We have 11 single layers and want one whose minimum direct gap is 1.47 eV, give or take 0.10 eV. The minimum direct gap is calculated with SIESTA at the PBEsol+D3 level, one crystal at a time.

Before we begin, it helps to look at the mean nearest-neighbour distance of each candidate, known from earlier calculations.

| candidate | mean nearest-neighbour distance (Å) |
|---|---|
| Ga2SeS | 2.4038 |
| In3Se2S | 2.5919 |
| CdCl2 | 2.6322 |
| SnSe2 | 2.7351 |
| CdF2 | 2.2540 |
| ZnBi2Se4 | 2.7707 |
| Bi2S3 | 2.7840 |
| CdBr2 | 2.7712 |
| LiIO4 | 1.8654 |
| SnS2 | 2.5872 |
| BiSbSe3 | 2.8641 |

Among single layers, a larger mean nearest-neighbour distance has mostly gone with a smaller minimum direct gap in earlier results, and this helps us decide what to try next.

Our first calculation is for CdF2, and it gives 3.91 eV.

We are above the target, so we go to BiSbSe3, whose mean nearest-neighbour distance is larger at 2.8641 Å. This gives 1.14 eV.

Using a linear estimate from the last two results, the target should lie at a mean nearest-neighbour distance of about 2.7914 Å. The nearest candidate left is Bi2S3, at 2.7840 Å, which gives 1.45 eV.

That is close enough to the target of 1.47 eV, so the search ends with this crystal.